## Finding, among crystals that contain zinc, a crystal that meets a required band gap

Which of 9 crystals that contain zinc has a band gap of 1.340 eV, within 0.090 eV? Calculations with LDA in Quantum ESPRESSO answer this, one candidate at a time. The crystal structures used here had been relaxed beforehand with r2SCAN.

The table below lists the mean atomic mass, already known, for each of the candidates.

\begin{tabular}{lr}
\hline
candidate & mean atomic mass (u) \\
\hline
SrZn2Sb2 (P-3m1) & 92.4 \\
MgZnO2 (Pmmn) & 30.4 \\
ZnGe2O5 (P-1) & 36.3 \\
ZnCu2GeTe4 (Ama2) & 96.9 \\
ZnS (R3m) & 48.7 \\
MgZn2S3 (R3m) & 41.9 \\
ZnTe (R3m) & 96.5 \\
Zn2SeS (Cm) & 60.4 \\
ZnCu2GeSe2S2 (Fmm2) & 60.9 \\
\hline
\end{tabular}

Earlier results for crystals that contain zinc show that those with a higher mean atomic mass mostly have a smaller band gap. This guides the choice among the candidates. The search starts with MgZn2S3, and the result is 2.147 eV. To bring the result down, a crystal with a higher mean atomic mass is chosen, namely ZnCu2GeSe2S2 at 60.9 u, and it yields 0.000 eV. On a linear estimate from the last two results, the target corresponds to a mean atomic mass of roughly 49.0 u. The closest remaining candidate is ZnS, at 48.7 u, which yields 1.926 eV. As the last result is too high, we move to Zn2SeS, whose mean atomic mass is higher at 60.4 u, and obtain 1.397 eV. That agrees with 1.340 eV within the tolerance, so this crystal is the one we were looking for.